Which of 14 crystals of space group Cmcm has a maximum zone-centre phonon frequency without LO shift of 584 cm⁻¹, within 20 cm⁻¹? Candidates are calculated one after another with PET-MAD-S 1.6 in UPET 0.3.1.

Known values of mean atomic mass for all candidates are listed below.

| candidate | mean atomic mass (u) |
|---|---|
| KCuS2 | 41.7 |
| WSiGe | 94.9 |
| InPb2N | 135.8 |
| Ti3Ru | 61.2 |
| MgAg | 66.1 |
| NaBBr4 | 58.9 |
| BaAsF | 77.1 |
| NiB | 34.8 |
| NaBCl4 | 29.3 |
| RbPbI3 | 134.7 |
| CsAg2Cl3 | 75.8 |
| TlGeI3 | 131.5 |
| GaIn2P3 | 65.4 |
| MoTeO6 | 39.9 |

Earlier results for crystals of space group Cmcm show that those with a higher mean atomic mass mostly have a lower maximum zone-centre phonon frequency without LO shift. This guides the choice among the candidates.

Starting with WSiGe gives 373 cm⁻¹.

With the result too low, GaIn2P3 is chosen for its lower mean atomic mass of 65.4 u. It returns 345 cm⁻¹.

GaIn2P3 does not follow the rule of thumb: its result lies further from the target. The mean atomic mass is only part of the picture. With the result too low, NaBCl4 is chosen for its lower mean atomic mass of 29.3 u. It returns 684 cm⁻¹.

From a linear estimate the target lies near a mean atomic mass of 39.9 u. Among the candidates left, MoTeO6 at 39.9 u is closest. It returns 1008 cm⁻¹.

With MoTeO6, the result moves the wrong way, which shows that mean atomic mass alone does not decide the outcome. Since the result exceeds the target, Ti3Ru follows, its mean atomic mass being higher at 61.2 u. The result is 294 cm⁻¹.

A straight line through the last two results puts the target at a mean atomic mass of about 52.5 u. Of the remaining candidates, NaBBr4 comes nearest (58.9 u) and gives 597 cm⁻¹.

Here the crystal that was looked for is found, and no further candidates are needed.